We want to know at which pressure the density of ScAuGe (P6_3mc) reaches 10.144 g/cm³, within 0.070 g/cm³. We answer this with PBE calculations in GPAW 26.7.0. Runs are available at 0, 5, 10 and 15 GPa and at no other settings.

The search opens with a run at 0 GPa, which gives 9.142 g/cm³. The value obtained so far is too low. Since pressure raises the density, the next run uses 10 GPa, which gives 9.935 g/cm³. Since the last step helped but did not go far enough, we move on in the same direction to 15 GPa. The result is 10.264 g/cm³. No setting reaches the target of 10.144 g/cm³. It lies between the results for the neighbouring settings 10 GPa and 15 GPa, but neither is within the tolerance. The closest is 15 GPa, with 10.264 g/cm³. A straight line between the two results would reach the target at about 13.2 GPa.